**Reaching a target mean nearest-neighbour distance for Ni (fcc) by adjusting the thickness of a film with (001) faces**

Here is our question. At which thickness of a film with (001) faces does the mean nearest-neighbour distance of Ni (fcc) reach 2.4629 Å, within 0.0006 Å? We answer it with EAM calculations in LAMMPS. Keep in mind that only a few settings are available. They are 5.2, 6.9, 8.7 and 10.4 Å.

Our starting point is 8.7 Å. There the calculation gives 2.4741 Å.

The result is above the target. We do not yet know the direction to move. We try 6.9 Å and get 2.4673 Å.

The last step went the right way. It did not go far enough. So we continue to 5.2 Å, which gives 2.4630 Å.

That is what we wanted. The target of 2.4629 Å is reached within the tolerance, and the search ends after three runs.